At what isotropic strain does Pt (fcc) attain a pressure of −17.9 GPa, to within 1.0 GPa? Calculations with LDA in the unnamed code are used to answer this. Within this study, a crystal can be evaluated at -3, -2.5, -2, -1.5, -1, -0.5, +0.5, +1, +1.5, +2, +2.5 and +3 % only.

The search begins at +3 %, where the result is −21.3 GPa.

The result up to this point is too low. Given that compressing the lattice raises the pressure, the setting +2.5 % is examined next. It gives −18.5 GPa. This is within the tolerance around the target, and no further runs are needed. The search required two runs in total.